The question here is at which biaxial strain in the (0001) plane the mean nearest-neighbour distance of B2PN (R3m) reaches 1.6797 Å, within 0.0008 Å. It is answered with PET-OMAD-S calculations in UPET 0.3.1. Calculations for this entry are available only at -2.4, -1.6, -0.8 and 0 %.

At −0.8 %, the starting point, the calculation yields 1.6746 Å. The value so far is too low, and since stretching a crystal usually moves its atoms apart, the next setting to try is 0 %, which gives 1.6798 Å. The result lies within the allowed deviation from the target, so the search ends after two runs.